## Looking through crystals of space group Cmce for a wanted mean nearest-neighbour distance

Using LDA in CP2K 2026.2, calculate the mean nearest-neighbour distance of 12 crystals of space group Cmce one by one until one comes to 2.132 Å within 0.030 Å.

Candidates with their known mean atomic mass:

| candidate | mean atomic mass (u) |
|---|---|
| SnO | 67 |
| InCu3O2 | 56 |
| ZrTe2 | 115 |
| P | 31 |
| LaSO | 62 |
| Bi | 209 |
| In | 115 |
| InAg3O2 | 78 |
| La2Ni3 | 91 |
| As | 75 |
| CoGe2 | 68 |
| Ga | 70 |

Guide for the search: among crystals of space group Cmce, the mean atomic mass and the mean nearest-neighbour distance have mostly risen together in earlier results, a higher mean atomic mass going with a larger mean nearest-neighbour distance.

1. First candidate: La2Ni3, mean nearest-neighbour distance 2.620 Å.
2. That is above the target. Moved to a lower mean atomic mass with InCu3O2, at 56 u. Result: 1.918 Å.
3. From a linear estimate the target should lie at a mean atomic mass of about 67 u. The nearest candidate still untried is SnO, at 67 u, which gives 2.128 Å.

This crystal meets the target of 2.132 Å. Search ended after three runs.